At which biaxial strain in the (0001) plane does the strain normal to the plane of Nb3AlC2 (P6_3/mmc) come to 1.44 %, within 0.10 %? I answered this with r2SCAN calculations in the unnamed plane-wave code. The settings are limited to -2, -1, +1 and +2 %, so any run has to use one of them.

I started at +1 %, which gave −0.72 %. The current value is too low. A crystal that is stretched in a plane usually gets thinner across it, so I chose −1 % as the next setting. It gave 0.77 %. A linear estimate from the last two runs points to about −1.9 %. I used −2 %, the closest available setting, and it gave 1.49 %. Since this lies within the tolerance, no further runs were needed. The search took three runs in total.